Here I determine the share of Sb replaced by Bi at which V3Sb2 (R-3m) reaches a maximum zone-centre vibration frequency of 266.7 cm⁻¹, within 1.0 cm⁻¹, by calculation with PET-MAD-S 1.6 in UPET 0.3.1. The settings available to me are 25, 50, 75 and 100 %, and nothing in between.

I start at 75 %, which gives 253.3 cm⁻¹. The value is below the target. To learn which direction raises it, I run a second point at 50 % and get 267.3 cm⁻¹. With this I have met the target of 266.7 cm⁻¹ after two runs.